**A search among crystals of the CsCl type for a wanted value of density**

To find a density of 10.65 g/cm³, within 0.40 g/cm³, among 12 crystals of the CsCl type, I ran LDA calculations in VASP 6.6.1 for one candidate after another. Each candidate's mean atomic mass, which was available beforehand, is given below.

```
candidate  mean atomic mass (u)
LaN                        76.5
TaAl                      104.0
RuSi                       64.6
SmO                        83.2
ScZn                       55.2
HfCo                      118.7
AlP                        29.0
BaHg                      169.0
BePd                       57.7
LaTe                      133.3
LiMg                       15.6
HfN                        96.2
```

Earlier results for crystals of the CsCl type show that those with a higher mean atomic mass mostly also have a higher density, and this is used to guide the choice of candidates.

Starting with HfCo, the result is 13.57 g/cm³. The value is too high. Moving to a lower mean atomic mass, the next candidate was SmO, with 83.2 u, and it gave 10.48 g/cm³. With this result, the crystal sought has been found, after two runs.